This memo tracks a search over 13 films that contain calcium. Target band gap: 1.283 eV, within 0.200 eV. Runs use PBE in the unnamed plane-wave code, one crystal at a time.

The candidates and their mean nearest-neighbour distance, as found in earlier calculations, are as follows.

| candidate | crystal structure | film | mean nearest-neighbour distance (Å) |
|---|---|---|---|
| Sr3Ca3Ti6S4O14(100) | – | 8 Å, S at the surface | 2.0800 |
| CaIF(11-20) | P6_3/mmc | 5.5 Å | 2.4953 |
| CaSiGe(11-20) | R3m | 5.9 Å | 2.6345 |
| CaLiAs(10-10) | P-62m | 18.6 Å | 2.8013 |
| CaMgZr2Si4(010) | – | 8 Å, Mg at the surface | 2.6127 |
| BaCaSb4(010) | – | 9 Å, Ba at the surface | 3.0417 |
| Ca3Al2GaSb(100) | Imm2 | 4.3 Å | 2.8445 |
| BaCaZr2Si4(010) | – | 8 Å, Ba at the surface | 2.6695 |
| Ca2Zn3SnSb4(10-11) | – | 14 Å, Sn at the surface | 2.8383 |
| CaBr2(001) | – | 11 Å, Ca at the surface | 2.8376 |
| BaSr2CaO4(11-20) | – | 8 Å, Ca at the surface | 2.3557 |
| Ca4P2O(100) | I4/mmm | 4.5 Å | 2.5474 |
| SrCaTi2O6(100) | – | 8 Å, O at the surface | 1.9965 |

The choice follows a trend seen in earlier results. For films that contain calcium, those with a larger mean nearest-neighbour distance mostly have a smaller band gap. Run 1 is CaSiGe(11-20). The band gap comes out at 0.000 eV. Too low. We choose BaSr2CaO4(11-20), with a smaller mean nearest-neighbour distance of 2.3557 Å. It gives 1.924 eV. A straight line through the last two results puts the target at a mean nearest-neighbour distance of about 2.4486 Å. Of those left, CaIF(11-20) comes nearest (2.4953 Å). It gives 3.856 eV. CaIF(11-20) went the wrong way. So the mean nearest-neighbour distance is not all that counts. We go on. We are too high, which points to a crystal with a larger mean nearest-neighbour distance. With 2.6127 Å, CaMgZr2Si4(010) fits, and it gives 0.000 eV. A linear estimate puts the target at about 2.5736 Å in mean nearest-neighbour distance. The nearest candidate left is Ca4P2O(100), with 2.5474 Å. Result: 1.106 eV. That matches the target of 1.283 eV. This is the crystal sought.